At which biaxial strain in the (001) plane does the volume per atom of TaAlSiGeO8 (I-4m2) reach 10.02 Å³, within 0.01 Å³? Calculations with LDA in VASP 6.6.1 answer this. Runs are possible only at -0.5, 0, +0.5 and +1 %.

At −0.5 %, the first calculation gives 9.82 Å³. The current value is too low. Since stretching a crystal usually gives it more volume, the next run uses 0 %, which gives 9.89 Å³. The linear estimate from the last two runs is about +0.93 %. The next run uses the nearest available setting, +1 %, and gives 10.02 Å³. The run at +1 % gives 10.02 Å³, which meets the target of 10.02 Å³. The search took three runs.

For reference, the runs described above are listed below in the order they were carried out.

| strain (%) | volume per atom (Å³) |
|---|---|
| −0.5 | 9.82 |
| 0 | 9.89 |
| 1 | 10.02 |